## Adjusting biaxial strain in the (001) plane to reach a chosen minimum direct gap in SrCaTi2O6 (I-42m)

Target: a minimum direct gap of 2.11 eV for SrCaTi2O6 (I-42m), within 0.01 eV. To get there, the biaxial strain in the (001) plane is changed and each run is calculated in SIESTA with LDA. The crystal structures were relaxed beforehand with PBEsol. We can set up runs at -1.6, -0.8, 0, +0.8 and +1.6 % and at no other setting.

First run at 0 %: 2.17 eV. The value is above the target. To learn the direction, +0.8 % is tried next and gives 2.11 eV. That is within the tolerance of the target, so the search stops here.